This search asks which share of O replaced by S gives HfTi3O8 (Cmmm) a mean nearest-neighbour distance of 2.136 Å, within 0.020 Å. The calculations are done with PBE in GPAW 26.7.0. Runs can be done at 0, 25, 50, 87.5 and 100 %, but not at any setting in between or beyond.

We start at 100 % and get 2.391 Å.

Starting at one end of the range gave a value above what we want. From here the search can only go one way, so we try 50 %. The result is 2.143 Å.

That falls close enough to 2.136 Å, and the search is done.